This workflow searches for the biaxial strain in the (010) plane that brings the volume per atom of Ni7PdSi8 (Cm) to 12.401 Å³ (tolerance 0.006 Å³). Each run is a MACE-MPA-0 calculation in MACE. Calculations can be carried out only at -1, 0, +1 and +2 %, so any answer is restricted to these settings.

At +1 %, the initial run yields 12.476 Å³. At this point the result is too high. It is known that stretching a crystal usually gives it more volume, so the search moves to 0 %, obtaining 12.437 Å³. A straight line through the last two runs reaches the target at about −0.9 %. The nearest available setting is −1 %, which gives 12.404 Å³. This lies within the tolerance, so the search ends.

All runs from this workflow are summarised in the following table, in order of execution.

| strain (%) | volume per atom (Å³) |
|---|---|
| 1 | 12.476 |
| 0 | 12.437 |
| −1 | 12.404 |